## Progress report: searching films that contain arsenic for a given electron affinity

This search covers 9 films that contain arsenic. The target is an electron affinity of 5.0 eV, with a tolerance of 0.1 eV, and I calculate the candidates singly with PBE+D3(BJ) in VASP. Before these calculations, the structures had been relaxed with r2SCAN. For each candidate, the band gap from earlier calculations is listed below.

| candidate | crystal structure | film | band gap (eV) |
|---|---|---|---|
| AlGaIn4As6(010) | Cm | 18.9 Å | 0.52 |
| Al4Sb3As(11-20) | R3m | 10.7 Å | 0.61 |
| GaAs(11-20) | wurtzite | 8.1 Å | 1.45 |
| AlGaInAs3(11-20) | P3m1 | 4.1 Å | 1.76 |
| Ga2BAs3(11-20) | P3m1 | 7.7 Å | 0.77 |
| Al5SbAs3P(11-20) | R3m | 6.1 Å | 0.18 |
| GaInAs2(11-20) | R3m | 6.2 Å | 0.41 |
| AlGa2Sb2As(100) | Imm2 | 8.6 Å | 0.51 |
| Al5AsP4(100) | Imm2 | 3.9 Å | 2.25 |

I used a trend from earlier results for films that contain arsenic. Those with a larger band gap mostly have a smaller electron affinity.

The first calculation, for GaInAs2(11-20), gives 4.6 eV. Since the result is too low, I moved to Al5SbAs3P(11-20), whose band gap is smaller at 0.18 eV. The result is 5.0 eV. This crystal meets the target of 5.0 eV, and I stopped the search here.